So we have 9 crystals of space group Cm that contain phosphorus to pick from. Target minimum direct gap: 1.53 eV, tolerance 0.07 eV. Calculations are r2SCAN in VASP, one crystal at a time.

We don't have to calculate the mean atomic mass. It's already known for every candidate:

```
candidate,mean atomic mass (u)
Al2InBiP2,73
Al3Ga2P5,38
B6P5N,19
AlInAsP,62
Ga2B3P2N3,28
Ga2PN,46
GaIn5As3P3,80
Ga4InP5,55
B6PN5,14
```

We look at earlier results for crystals of space group Cm that contain phosphorus. Those with a higher mean atomic mass mostly show a smaller minimum direct gap. So we choose with that in mind.

Start with Al2InBiP2. It comes out at 0.93 eV. Too low. So next we want a lower mean atomic mass. That's Ga4InP5, at 55 u. It gives 1.92 eV. Linear estimate: a mean atomic mass of about 62 u. Closest remaining: AlInAsP, at 62 u. Value: 1.57 eV. That is within the tolerance of the target. So we have found it, after three runs.